Control of band gap in LiGaO2 (Pna2_1) by share of Ga replaced by Al

This study identifies, by calculation, the share of Ga replaced by Al required for the band gap of LiGaO2 (Pna2_1) to equal 4.11 eV within 0.08 eV. All runs use PBEsol as implemented in VASP 6.6.1. The settings considered here are limited to 0, 25, 50, 75 and 100 %.

An initial run at 100 % yields 4.93 eV. The starting setting lay at the end of the available range and produced a value that was too high. Only settings on one side are thus admissible, and 75 %, tested next, gives 4.45 eV. A straight line through the last two runs reaches the target at approximately 57 %. The nearest available setting, 50 %, gives 4.13 eV. The target of 4.11 eV is reached at 50 %, where the value is 4.13 eV. In total, three runs were needed.